On the biaxial strain in the (001) plane required for a given density of Sr2HfTiO6 (Amm2)

At which biaxial strain in the (001) plane does the density of Sr2HfTiO6 (Amm2) come to 6.236 g/cm³, within 0.010 g/cm³? Calculations with PBE, carried out in VASP, are used to answer this. A run may be performed at each of the settings -3, -2, -1 and 0 %, but at no other setting.

The first run, at -2 %, gives 6.312 g/cm³.

It is known that stretching a crystal usually lowers its density. As the value so far is too high, the next setting lies on the side this indicates, and the run at -1 % gives 6.234 g/cm³.

The result agrees with the target of 6.236 g/cm³ within the tolerance, so the search is complete after two runs.